Finding a wanted product of resistivity and mean free path among crystals that contain niobium

I sought, among 12 crystals that contain niobium, a crystal with a product of resistivity and mean free path of 13.3 ×10⁻¹⁶ Ω m² within 0.3 ×10⁻¹⁶ Ω m². The product of resistivity and mean free path was computed with PBEsol in the unnamed plane-wave code, one candidate at a time.

I begin with the Fermi velocity of the candidates, known from earlier calculations and given in the table below.

```
candidate  structure  mean Fermi velocity (×10⁵ m/s)
ZrNbMo2      Heusler                            5.56
TaNbW2        P4/mmm                            7.07
NbAlN2          P3m1                            3.12
NbCuRhRu        P4mm                            4.10
NbPt2         I4/mmm                            4.66
NbWMo2        P4/mmm                            7.31
NbRuN2         P-6m2                            2.57
NbPd2         I4/mmm                            3.33
TaNbSi2      Heusler                            4.82
HfNbC2         P-3m1                            5.28
NbAlRhMo        P4mm                            2.84
NbMo3           Cmmm                            7.16
```

To choose among the candidates, I rely on a trend seen in earlier results for crystals that contain niobium: where the Fermi velocity is higher, the product of resistivity and mean free path is mostly smaller.

The first candidate is NbWMo2, with a product of resistivity and mean free path of 7.4 ×10⁻¹⁶ Ω m².

This is too low, so I turned to a crystal with a lower Fermi velocity: NbPt2, whose Fermi velocity is 4.66 ×10⁵ m/s. It gives 13.1 ×10⁻¹⁶ Ω m².

This crystal is the one sought, and two runs were enough to find it.